The aim was to find the biaxial strain in its plane at which the minimum direct gap of ScGe2SbSe5 (single layer) reached 0.71 eV, within 0.01 eV. This was determined by calculations with PBEsol in CP2K 2026.2. No settings other than -3, -1.5, 0, +1.5 and +3 % could be used for the runs.

Starting at 0 %, the calculation gave a value of 0.75 eV.

Being too high, the result called for a second run, since one run alone did not indicate the direction. At -1.5 %, the value was 0.78 eV.

A straight line through the last two results reached the target at about +2.0 %. The nearest available setting was +1.5 %, which gave 0.71 eV.

As this was within the tolerance, the search stopped at that point.